## Tuning the shortest interatomic distance of GaP (zinc blende) by biaxial strain in the plane normal to [001]

This search varies the biaxial strain in the plane normal to [001] for GaP (zinc blende). The target is a shortest interatomic distance of 2.369 Å, give or take 0.002 Å. The calculations use PBE in the unnamed code. The settings available for runs are -3, -2.5, -2, -1.5, -1, -0.5, 0, +0.5, +1, +1.5, +2, +2.5 and +3 %, and no others.

A run at 0 % comes first. It gives 2.384 Å. The current value is too high. The next setting follows from physics, because stretching a crystal usually moves its atoms apart. We choose -3 %. It yields 2.357 Å.

The last two runs, joined by a straight line, hit the target near -1.67 %. The closest available setting is -1.5 %, which gives 2.370 Å. The result lies within the tolerance. No further runs are needed.